Ge2As2Te5 (P-3m1): strain along [11-20] under uniaxial stress required for a specified uniaxial stress

The task is to find the strain along [11-20] under uniaxial stress at which the uniaxial stress of Ge2As2Te5 (P-3m1) reaches −0.4 GPa, within 0.1 GPa. Each run is a rev-vdW-DF2 calculation in Quantum ESPRESSO. The set of permitted settings is limited to -1, -0.5, +0.5 and +1 %.

At −1 %, the first run yields −0.8 GPa. The result is too low, and because more stretching needs more tensile stress, the search moves to −0.5 %. This run gives −0.4 GPa. This is within the tolerance of the target, and the search ends after two runs.